Tuning the lattice parameter a of Si (diamond) by share of Si replaced by P

We searched for the share of Si replaced by P that brought the lattice parameter a of Si (diamond) to 5.409 Å, to within 0.001 Å, using PBEsol calculations in VASP 6.6.1. Only a fixed set of settings was available for the simulations: 0, 1.85, 3.12 and 6.25 %.

At 0 %, the starting point, the result was 5.435 Å.

Since the first run, at one end of the settings, had landed too high, the remaining candidates all lay on one side of it. The calculation at 1.85 % followed and returned 5.426 Å.

A straight line through the last two runs reached the target at about 5.3 %. The nearest available setting was 6.25 %, which gave 5.409 Å.

This matched 5.409 Å closely enough, and the search was complete.